The task is to find the biaxial strain in the (0001) plane at which PdTe2 (CdI2 type) has a mean nearest-neighbour distance of 2.7298 Å, within 0.0020 Å. The runs use r2SCAN in VASP. Results can be obtained for 0, +1.2, +2.4 and +3.6 %, and for no other settings.

A first calculation at 0 % yields 2.7188 Å. Known from physics: stretching a crystal usually moves its atoms apart. With the current value too low, the search moves to +2.4 % and obtains 2.7436 Å. A straight line through the last two runs reaches the target at about +1.1 %. The nearest available setting is +1.2 %, which gives 2.7306 Å. That result is close enough to the target of 2.7298 Å, and the search stops after three runs.